**Screening crystals of three elements for a chosen maximum zone-centre phonon frequency without LO shift**

With MACE-MPA-0+D3(BJ) in MACE, the maximum zone-centre phonon frequency without LO shift of 9 crystals of three elements is calculated in turn to find one within 20.00 cm⁻¹ of 784.66 cm⁻¹. Known values of bulk modulus from earlier calculations:

| candidate | bulk modulus (GPa) |
|---|---|
| Zn5Te3Se2 (Cm) | 55 |
| Ga4InP5 (R3m) | 80 |
| Al6GaP7 (Cm) | 99 |
| Lu3NbO7 (Cmmm) | 173 |
| SrLi4N2 (I4_1/amd) | 61 |
| MgZnO2 (P3m1) | 135 |
| Sc5GaN6 (P-6m2) | 164 |
| SnSiO4 (F-43m) | 103 |
| SiSn3S8 (C2/m) | 44 |

For crystals of three elements, earlier results link a higher bulk modulus to a higher maximum zone-centre phonon frequency without LO shift in most cases, which guides the choice of candidate.

The first result, for Zn5Te3Se2, is 216.86 cm⁻¹.

That is too low, so a crystal with a higher bulk modulus comes next: Lu3NbO7, with 173 GPa. It gives 777.43 cm⁻¹.

Lu3NbO7 gives 777.43 cm⁻¹, which meets the target.